## A crystal with a given formation energy among crystals that contain hafnium

This section looks for a formation energy of -2.8723 eV/atom among 12 crystals that contain hafnium, with a tolerance of 0.1000 eV/atom. Calculations use r2SCAN in the unnamed code and are done one by one.

The mean atomic mass of each candidate is already known. It is listed below.

| candidate | mean atomic mass (u) |
|---|---|
| HfNbO4 (Cmmm) | 55.90 |
| ZrHfMo2Si4 (Pmm2) | 71.74 |
| Hf2SnC (P6_3/mmc) | 121.93 |
| Hf3Ru2 (P6_3/m) | 147.52 |
| Sr2HfTiO6 (Amm2) | 49.76 |
| HfTa2Nb2N5 (R3m) | 79.62 |
| HfTa2Nb2C5 (R3m) | 78.63 |
| Zr3HfSi8 (P-1) | 56.40 |
| ZrHfGe2O6 (Pmm2) | 51.10 |
| Zr3HfO8 (I4/mmm) | 48.35 |
| BaHfV2O7 (Imma) | 48.15 |
| Ba3ZrHf2O9 (P4/mmm) | 66.95 |

For crystals that contain hafnium, a higher mean atomic mass mostly goes with a higher formation energy. The choice of candidate follows this.

The first candidate is Zr3HfSi8. Its formation energy comes out at -0.6378 eV/atom.

The result exceeds the target. We move to BaHfV2O7, with a lower mean atomic mass of 48.15 u, and get -2.9310 eV/atom.

This crystal is the one that was looked for.